Goal: a formation energy of -0.42 eV/atom, within 0.09 eV/atom, among 14 crystals of space group Cmcm. Candidates are run singly with PBE+U in VASP 6.6.1.

The volume per atom of each candidate is known from earlier calculations and is listed below.

| candidate | volume per atom (Å³) |
|---|---|
| Eu2Ga9Ir3 | 17.8 |
| LaEuZn5Sn | 22.4 |
| Mn2CdO5 | 12.4 |
| Gd2Al9Ir3 | 17.0 |
| Ba4VAuO6 | 19.7 |
| Lu3CrPbO8 | 13.7 |
| CrCoF5 | 13.2 |
| GaTlNi2O5 | 12.6 |
| Eu2TbCo3Pb | 23.2 |
| Rb3CoNiO4 | 18.5 |
| MnHgF3 | 17.0 |
| EuInClO2 | 21.8 |
| Gd3Al2Ge2 | 23.1 |
| NbMn2SbO6 | 16.0 |

The choice is guided by earlier results for crystals of space group Cmcm: where the volume per atom is larger, the formation energy is mostly higher as well. Candidate one, Gd2Al9Ir3, yields -0.85 eV/atom. To raise the value, Eu2Ga9Ir3 (volume per atom 17.8 Å³, so larger) is tried: -0.56 eV/atom. A straight line through the last two results puts the target at a volume per atom of about 18.2 Å³. Closest among those left is Rb3CoNiO4 (18.5 Å³), which gives -1.39 eV/atom. For Rb3CoNiO4, the result departs from the target despite its volume per atom. The search goes on. LaEuZn5Sn follows, chosen for its larger volume per atom of 22.4 Å³. Result: -0.41 eV/atom. The result lies within the tolerance, so the search stops at this crystal.